### Dependence of the lattice parameter b of BaSrTiSnO6 (Pmmm) on the pressure

The question here is which pressure gives BaSrTiSnO6 (Pmmm) a lattice parameter b of 5.73 Å, within 0.01 Å. It is answered by a series of PBE calculations in CP2K. Calculations are available only at the settings 0, 2.5, 5 and 7.5 GPa.

A first calculation at 7.5 GPa gives a value of 5.68 Å. It is established that pressure usually shortens the lattice parameters. Since the value so far is too low, the search moved to 2.5 GPa, where the calculation gave 5.73 Å. This is close enough to the target of 5.73 Å, and the search stops.